**Which of the crystals that contain oxygen has the band gap we want**

Let's search 11 crystals that contain oxygen for one whose band gap comes to 5.755 eV, within 0.200 eV, calculating one candidate at a time with r2SCAN0 in VASP 6.6.1. The table below lists the volume per atom of each candidate, known from earlier calculations.

| candidate | structure | volume per atom (Å³) |
|---|---|---|
| MgO | rock salt | 9.069 |
| BeO | zinc blende | 6.741 |
| BeO | rock salt | 5.836 |
| BaSnO3 | cubic perovskite | 13.833 |
| La2O3 | P-3m1 | 16.231 |
| Ba2ZrSnO6 | Fm-3m | 14.213 |
| SrSiO3 | cubic perovskite | 9.627 |
| Cu2O | Pn-3m | 12.895 |
| BaO | rock salt | 20.977 |
| Mg2Al3GaO8 | R-3m | 9.474 |
| Mg2GaIn3O8 | R-3m | 11.960 |

We can lean on earlier results here. For crystals that contain oxygen, a larger volume per atom mostly comes with a smaller band gap.

The first candidate is BeO (rock salt), and it gives 11.916 eV. The result exceeds the target, and the search turns to a larger volume per atom. The choice is La2O3, at 16.231 Å³, which yields 6.356 eV. The value is too high. A crystal with a larger volume per atom is taken next, BaO (20.977 Å³), and gives 4.215 eV. Between 16.231 Å³ and 20.977 Å³: that's the volume per atom the wanted crystal should have, judging by the results and the rule we followed. Unfortunately, none of the untried candidates has a volume per atom in that interval, so there's nothing left to pick. Of the three runs we made, the one that got nearest was for La2O3, at 6.356 eV.